Searching films that contain magnesium for a chosen ionisation energy

Which of 13 films that contain magnesium has an ionisation energy of 7.186 eV, within 0.200 eV? To find out, we calculate the ionisation energy with HISS in the unnamed code, one candidate at a time. The atomic positions and cell shapes come from an earlier relaxation with HSE06. The band gap of every candidate is known from previous calculations. Here they are:

| candidate | crystal structure | film | band gap (eV) |
|---|---|---|---|
| La2MgHfO6(11-20) | R-3 | 8.6 Å | 5.64 |
| Sr2MgSb2(100) | Cmc2_1 | 4.7 Å | 1.11 |
| MgZn2P2(11-20) | P-3m1 | 9.8 Å | 1.52 |
| Mg2ZnCdSe4(100) | I-42m | 8.9 Å | 1.46 |
| MgNiO3(0001) | R-3 | 4.5 Å | 4.03 |
| MgSiO3(110) | Cmcm | 10.3 Å | 6.18 |
| La2MgMnO6(11-20) | R-3 | 8.2 Å | 3.71 |
| Mg2CdSeS2(010) | Cmc2_1 | 10.7 Å | 3.81 |
| Mg2CdHgTe4(11-20) | P3m1 | 6.9 Å | 2.82 |
| SrMg2As2(10-11) | P-3m1 | 10.1 Å | 2.40 |
| MgTiO3(11-20) | R3c | 10.1 Å | 5.33 |
| MgHgTe2(110) | I-42d | 6.8 Å | 2.53 |
| Mg2V2O7(110) | C2/m | 5.0 Å | 5.32 |

The choice is guided by a pattern seen earlier in films that contain magnesium. Those whose band gap is larger mostly have a higher ionisation energy. MgHgTe2(110) goes first, and its ionisation energy comes out at 6.016 eV. That falls short of the target, which points to a larger band gap. The choice is Mg2CdSeS2(010), with a band gap of 3.81 eV, and it comes out at 7.139 eV. That settles it: this crystal is the one we were after.